This entry searches for the pressure at which the minimum direct gap of K2Te (antifluorite) is 4.05 eV, allowing 0.03 eV. G0W0@LDA calculations in ABINIT 10.8.3 supply the values. Before these calculations, all structures were relaxed with r2SCAN. The setup allows runs at 0, 1, 2, 3 and 4 GPa, with no settings in between or beyond these.

I start at 0 GPa, which gives 3.59 eV. The starting point was the extreme setting, and the value it produced was too low. Because no setting lies further out, the remaining candidates are all on one side. Running 1 GPa gives 3.77 eV.

The straight line through the two latest points crosses the target at roughly 2.6 GPa. At 3 GPa, the nearest setting, the value is 4.04 eV. With this result inside the tolerance, the search is complete after three runs.